We look for the biaxial strain in the (10-10) plane that brings the mean nearest-neighbour distance of Co3Cu5Ru2 (P-6m2) to 2.530 Å within 0.002 Å, using PBE in GPAW. Runs are possible at -1, 0, +1 and +2 %, and at no other setting.

We start at 0 % and obtain 2.550 Å.

We know that stretching a crystal usually moves its atoms apart. With the current value too high, this points to -1 %, which yields 2.531 Å. With this run the target 2.530 Å is met within the tolerance. The search is complete after two runs.